# Targeting a specified lattice parameter c in LaAlGe (I4_1md) through control of pressure

The aim is to find the pressure at which the lattice parameter c of LaAlGe (I4_1md) reaches 14.7177 Å, within 0.0030 Å. This is determined by a series of PBEsol calculations in VASP. Calculations are available only at the following settings: 0, 0.5, 1 and 1.5 GPa.

The first run, at 0 GPa, gives 14.7388 Å. The result up to this point is too high. Given that pressure usually shortens the lattice parameters, the setting 1 GPa is examined next. It gives 14.6988 Å. The last two results, joined by a straight line, point to about 0.53 GPa. Calculation at the nearest available setting, 0.5 GPa, returns 14.7190 Å. The target of 14.7177 Å is thereby met within the tolerance, and the search stops here.

All runs of this study are tabulated below in the order of their execution.

<table>
<tr><th>pressure (GPa)</th><th>c (Å)</th></tr>
<tr><td>0</td><td>14.7388</td></tr>
<tr><td>1</td><td>14.6988</td></tr>
<tr><td>0.5</td><td>14.7190</td></tr>
</table>